## Zr4HfN5 (R-3m): choosing the biaxial strain in the (0001) plane to reach a target volume per atom

For Zr4HfN5 (R-3m), we search for the biaxial strain in the (0001) plane that brings the volume per atom to 12.32 Å³ within 0.03 Å³. Each run is a PBE calculation in VASP. Keep in mind that calculations can be run only at -2, -1, 0, +1 and +2 %, so the answer has to be one of these settings.

At −1 %, the first calculation gives 11.91 Å³. The result so far is too low, and stretching a crystal usually gives it more volume. On that basis the search continues with +1 %, which returns 12.18 Å³. From the last two runs, a linear estimate gives about +2.0 %. At +2 %, the nearest available setting, the result is 12.33 Å³. With this result inside the tolerance, the search is complete. It took three runs in total.

The following table gathers the runs described so far, in the sequence in which they were made.

\begin{tabular}{lr}
\hline
strain (\%) & volume per atom (Å³) \\
\hline
-1 & 11.91 \\
1 & 12.18 \\
2 & 12.33 \\
\hline
\end{tabular}